This section finds the share of C replaced by N that gives HfC (rock salt) a density of states near the Fermi level of 0.143 states/eV per atom. The tolerance is 0.008 states/eV per atom. PBE calculations in GPAW are used. Structures were taken from an earlier relaxation with PBEsol. The choice of setting is limited to 0, 25, 50, 75 and 100 %.

The search begins at 25 %, which gives 0.173 states/eV per atom.

The value is above the target. To find the direction, we run at 0 % and get 0.142 states/eV per atom.

This is within the tolerance, so the search ends.